The aim is to find, among 9 crystals that contain nitrogen, one whose band gap is 5.98 eV to within 0.10 eV. Each candidate is calculated in turn with LDA, using SIESTA. We took structures that had already been relaxed with r2SCAN+D3(BJ). The table below lists the mean atomic mass of each candidate, which is already known.

| candidate | structure | mean atomic mass (u) |
|---|---|---|
| Al2B2PN3 | P3m1 | 18.6 |
| AlB3AsN3 | Pmm2 | 22.0 |
| Al2B4PN5 | P3m1 | 16.5 |
| ScB2N3 | R32 | 18.1 |
| InB2N3 | R32 | 29.7 |
| AlB2N3 | R32 | 15.1 |
| ScH4NF4 | I4/mcm | 13.9 |
| GaB3N4 | C2/m | 19.8 |
| AlB3N4 | C2/m | 14.4 |

Earlier results for crystals that contain nitrogen show that those with a higher mean atomic mass mostly have a smaller band gap, which helps choose where to look next.

We start with AlB3AsN3, which gives a band gap of 0.92 eV. Below the target. ScH4NF4 has a lower mean atomic mass, 13.9 u, and gives 5.95 eV. This crystal meets the requirement, which finishes the search after two runs.